The aim was to find the pressure at which the mean nearest-neighbour distance of Mg2Co3Cu3C2 (P-4m2) reached 2.0224 Å, within 0.0010 Å. This was done with PBEsol calculations in VASP. Runs were possible at 0, 2.5, 5 and 7.5 GPa and at no intermediate or further settings.

The search began at 0 GPa, which gave 2.0476 Å.

The value so far was too high. Since pressure usually brings the atoms closer together, the next run used 5 GPa, which gave 2.0307 Å.

A straight line through the last two runs reached the target at about 7.5 GPa. The nearest available setting was 7.5 GPa, which gave 2.0229 Å.

This met the target within the tolerance, which concluded the search.